The biaxial strain in the (11-20) plane at which Al2Ga3InP3N3 (P31m) attains a prescribed mean nearest-neighbour distance

The target is a mean nearest-neighbour distance of 2.0842 Å for Al2Ga3InP3N3 (P31m), with a tolerance of 0.0020 Å. The biaxial strain in the (11-20) plane is varied between runs, each calculated with PET-MAD-S 1.6 in UPET. At settings other than -1.5, 0, +1.5 and +3 %, no runs could be done.

At 0 %, the first calculation yields 2.0743 Å. It is known that stretching a crystal usually moves its atoms apart. With the current value too low, the search therefore moves to +3 %, where the result is 2.0890 Å.

A straight line fitted through the two latest points meets the target near +2.0 %. The closest setting available, +1.5 %, yields 2.0833 Å. The result therefore agrees with the target of 2.0842 Å within the tolerance, and no further run is needed.